# Searching crystals that contain gallium for a target band gap

Using r2SCAN in the unnamed code, we go through 15 crystals that contain gallium one by one, looking for a band gap of 0.721 eV within 0.100 eV.

Earlier calculations give the mean nearest-neighbour distance of each candidate, listed below.

```
candidate	structure	mean nearest-neighbour distance (Å)
Al2GaAg3S6	P31m	2.42
Al4Ga3In	Pm	2.81
Al3Ga2Sb5	C2	2.66
LuGaO3	R3	2.01
CaGa	Cmcm	2.89
Sr6GaBiO2	P4/mmm	2.76
Ga3W2	P4/m	2.55
GaIn3Te4	Cmmm	3.07
MgGa3	Cu3Au type	2.93
GaAl3As4	Amm2	2.46
YScGa2O6	R3	2.01
YGa2InN4	Cm	2.09
Sr2GaOsO6	Fm-3m	2.12
Ti2GaC	P6_3/mmc	2.29
Ga2GeTe	I-42d	2.52
```

For crystals that contain gallium, earlier calculations suggest that the mean nearest-neighbour distance and the band gap tend to move in opposite directions: a larger mean nearest-neighbour distance mostly means a smaller band gap. That guides which candidate to try. The first candidate is Sr6GaBiO2, and its band gap comes out as 0.000 eV. Below the target. Ga3W2 has a smaller mean nearest-neighbour distance, 2.55 Å, and gives 0.000 eV. That is too low, so a crystal with a smaller mean nearest-neighbour distance is next: Al2GaAg3S6, whose mean nearest-neighbour distance is 2.42 Å. It gives 1.886 eV. The linear estimate from the last two results is a mean nearest-neighbour distance of about 2.50 Å. We take Ga2GeTe, at 2.52 Å the nearest one left, and get 0.690 eV. So this is the one, and no further candidates need checking.